**Determination of the share of Ga replaced by In yielding a specified transverse speed of sound for Ga2TeS2 (I4_1md)**

Calculations with PBEsol in the unnamed plane-wave code were used to find the share of Ga replaced by In at which Ga2TeS2 (I4_1md) attains a transverse speed of sound of 1.66 km/s, within 0.02 km/s. The settings available for the runs are limited to 25, 50, 75 and 100 %.

The calculation at 25 %, the first of the series, gave 1.93 km/s. Since the first run, at the outermost setting, gave too high a value, only one direction was left open. Accordingly, 50 % was examined next, and 1.77 km/s was obtained. According to a straight line through the two latest results, the target lies at about 67 %. At 75 %, the nearest possible setting, 1.65 km/s was obtained. The value agrees with the target of 1.66 km/s within the tolerance, and the search was therefore stopped after three runs.